Target: a band gap of 1.3 eV, within 0.1 eV, among 13 crystals that contain indium. Each candidate is calculated separately with SCAN in VASP. The crystal structures were relaxed beforehand with PBEsol.

The mean atomic mass of each candidate is already known:

\begin{tabular}{lrr}
\hline
candidate & structure & mean atomic mass (u) \\
\hline
AlGa2InSb4 & R3m & 96 \\
YInN2 & R-3m & 58 \\
Ba3In2O6 & I4/mmm & 67 \\
ScInO3 & P6\_3/mmc & 42 \\
In2TeS & P2\_1/m & 97 \\
In2PN & P-4m2 & 69 \\
Ga3InSb3P & Pm & 90 \\
InSbTe2Se & Imm2 & 114 \\
Al4InSb5 & Cm & 83 \\
CsIn2Ag2As3 & P-4m2 & 100 \\
AlGaIn2S6 & P-6m2 & 52 \\
Ga3In2N5 & R3m & 51 \\
MgIn2As & Cm & 82 \\
\hline
\end{tabular}

Earlier results for crystals that contain indium show that those with a higher mean atomic mass mostly have a smaller band gap. This guides the choice of candidates.

First, In2PN is calculated, giving 0.0 eV. This is too low, so a crystal with a lower mean atomic mass is next: ScInO3, with a mean atomic mass of 42 u. It gives 2.9 eV. A straight line through the last two results puts the target at a mean atomic mass of about 57 u. Of the remaining candidates, YInN2 comes nearest (58 u). It gives 2.1 eV. From the last two results, a linear estimate places the target at a mean atomic mass of about 74 u. The candidate nearest to this is Ba3In2O6, with a mean atomic mass of 67 u. It gives 1.3 eV. With a deviation from 1.3 eV inside the tolerance, this crystal is the one sought.